The share of In replaced by Ga at which the density of InTlSe2 (I4/mcm) reaches 6.86 g/cm³, within 0.01 g/cm³, is determined from r2SCAN calculations performed with VASP. Calculations were restricted to 0, 25, 50, 75 and 100 %.

The search is started at 100 %, where 6.72 g/cm³ is obtained. The value from the first run at an extreme setting was found to be too low, which left settings on one side only. 50 % was taken next and gave 6.79 g/cm³. The last step went in the right direction but not far enough, so 0 % is tried next, giving 6.86 g/cm³. This result is within the tolerance, so the search was concluded.

The runs are summarized below in chronological order.

| share replaced (%) | density (g/cm³) |
|---|---|
| 100 | 6.72 |
| 50 | 6.79 |
| 0 | 6.86 |